## Searching crystals that contain hafnium for a wanted formation energy

We search 10 crystals that contain hafnium for a formation energy of -0.535 eV/atom, within 0.080 eV/atom, and calculate the formation energy for one candidate at a time with PBEsol in GPAW. The table below lists the mean nearest-neighbour distance for each candidate, taken from earlier calculations.

```
candidate   structure  mean nearest-neighbour distance (Å)
HfNbN2           Pmm2                                2.230
ZrHfN2F2        P-4m2                                2.218
HfTiCo4Ge4       Cmmm                                2.397
Zr3HfSe8        P-43m                                2.658
ZrHfSi2O8       I-4m2                                1.720
Hf3C2        P6_3/mmc                                2.233
HfTiSi2        P4/mmm                                2.596
HfTiSi2        Pmn2_1                                2.517
Sr2HfSnN4        C2/m                                2.329
Hf3SiSe8         C2/m                                2.547
```

The choice follows a trend from earlier results. In crystals that contain hafnium, the formation energy is mostly higher when the mean nearest-neighbour distance is larger.

The first candidate is HfTiSi2 (Pmn2_1), and its formation energy is -0.863 eV/atom. Because the result is too low, we move to a larger mean nearest-neighbour distance and choose HfTiSi2 (P4/mmm) (2.596 Å). Its result is -0.503 eV/atom. That is close enough to -0.535 eV/atom, and the search ends with this crystal.